The minimum direct gap of crystals with the fluorite structure and a search for a target value

This part looks for a crystal among 9 crystals with the fluorite structure whose minimum direct gap is 7.06 eV, with a tolerance of 0.20 eV. Candidates are calculated one after the other with PBE+SOC, using Elk. For the relaxation of the crystal structures, PBEsol was used, a different method from the one behind these values. Each candidate's mean atomic mass is known in advance and appears in the table below.

| candidate | mean atomic mass (u) |
|---|---|
| PbCl2 | 93 |
| CaBr2 | 67 |
| PbBr2 | 122 |
| MgF2 | 21 |
| CdF2 | 50 |
| SrH2 | 30 |
| CaF2 | 26 |
| PbF2 | 82 |
| CaCl2 | 37 |

Earlier results for crystals with the fluorite structure show that those with a higher mean atomic mass mostly have a lower value of the minimum direct gap. This was used to guide the choice of candidates. For the first candidate, CaBr2, the calculated minimum direct gap is 3.80 eV. This is too low, so the next candidate has a lower mean atomic mass: MgF2, with 21 u. It gives 7.12 eV. This matches the target of 7.06 eV within the tolerance, so the search among the crystals ends here.